## A target band gap among crystals of four elements

Target: a band gap of 1.469 eV, within 0.080 eV, among 8 crystals of four elements. Each candidate is calculated with LDA (VWN) in FLEUR MaX-R8.1, one after the other. The crystal structures were relaxed beforehand with a different method, HSE06.

The table below gives the known mean atomic mass for every candidate.

| candidate | structure | mean atomic mass (u) |
|---|---|---|
| AlGaCu2O4 | P2/m | 35.97 |
| Ca2ScTaO6 | Fm-3m | 40.21 |
| SrCaTi2O6 | P4/mmm | 31.94 |
| SrCu4PbO4 | I-4m2 | 61.30 |
| Zr4PdPt3Ge4 | P-43m | 112.26 |
| Sr2TaAlO6 | Fm-3m | 47.92 |
| Ba2ScTaO6 | Fm-3m | 59.66 |
| AlGaAsP | Pmm2 | 50.65 |

Earlier results for crystals of four elements show that those with a higher mean atomic mass mostly have a smaller band gap. The search uses this to choose the next candidate. The first candidate is Zr4PdPt3Ge4, with a band gap of 0.994 eV. The result is too low, so the next candidate has a lower mean atomic mass: SrCu4PbO4, with 61.30 u. It gives 1.308 eV. Linear estimate from the last two results: a mean atomic mass of about 35.17 u. Nearest candidate left: AlGaCu2O4, with 35.97 u, giving 1.484 eV. That is within the tolerance, which ends the search with this crystal.